At what strain along [001] under uniaxial stress does the mean nearest-neighbour distance of SrCu2O2 (I4_1/amd) reach 1.960 Å, to within 0.002 Å? Calculations with PET-OMAD-S in UPET 0.3.1 answer the question. Only certain settings are open to the calculations here, namely -2, -1, 0, +1 and +2 %.

At 0 %, the starting point, the result is 1.949 Å. Because stretching a crystal usually moves its atoms apart, a value that is too low points towards +1 %. Running that setting yields 1.957 Å. We are heading the right way but have not gone far enough, so +2 % comes next. It gives 1.965 Å. The search ends without a match. The target of 1.960 Å lies between the results for +1 % and +2 %, which are neighbouring settings, but neither comes within the tolerance. The closer of the two is +1 %, at 1.957 Å, and a straight line between the two results would reach the target at about +1.4 %.